This search looks for the strain along [100] under uniaxial stress that brings the band gap of ZnSiO3 (Imm2) to 2.53 eV, with a tolerance of 0.01 eV, using PBEsol calculations run in GPAW 26.7.0. The calculations are restricted to the following settings: -1.2, 0, +1.2 and +2.4 %.

A first calculation at −1.2 % gives a value of 2.46 eV. The starting setting was at one end of the range, and the value it produced is too low. This leaves only settings on one side to try. We therefore continue with 0 %, which yields 2.51 eV. The direction was right and the step too short. A run further on, at +2.4 %, gives 2.59 eV. Since the results at 0 % and +2.4 % bracket the target, we try +1.2 %, which lies in between, and obtain 2.56 eV. Since the settings 0 % and +1.2 % are neighbours and their results bracket the target of 2.53 eV without either falling within the tolerance, no available setting satisfies the requirement. The closest is 0 %, which gives 2.51 eV. A straight-line estimate puts the target at about +0.5 %.